At which pressure does SrGeO3 (R32) reach a minimum optical phonon frequency of 59 cm⁻¹, within 1 cm⁻¹? We answer that by running rigid-ion Morse calculations in LAMMPS. We can only run it at 0, 5, 10, 15 and 20 GPa, so those are the settings to pick from.

First try: 0 GPa, which gives 49 cm⁻¹. Here the first run already used the outermost setting and landed too low. With only one side left to try, we take 5 GPa, and the result is 55 cm⁻¹.

A linear estimate based on the last two runs says about 8.3 GPa. The nearest setting we have is 10 GPa, giving 59 cm⁻¹. That lands inside the tolerance around the target of 59 cm⁻¹, so we stop.